Target: a minimum direct gap of 1.120 eV (tolerance 0.020 eV) for WMoSe4 (P-6m2), adjusted through the biaxial strain in the (0001) plane. Method: LDA, PySCF. Atomic positions and cell parameters were taken from earlier relaxations with PBE+D3(BJ). The computed settings are restricted to -1, 0, +1 and +2 %.

The search starts at 0 %, with a result of 1.306 eV. The result lies above the target. A second run at +2 %, needed to establish the direction, gives 1.113 eV. This value lies within the tolerance of the target, and the search stops here.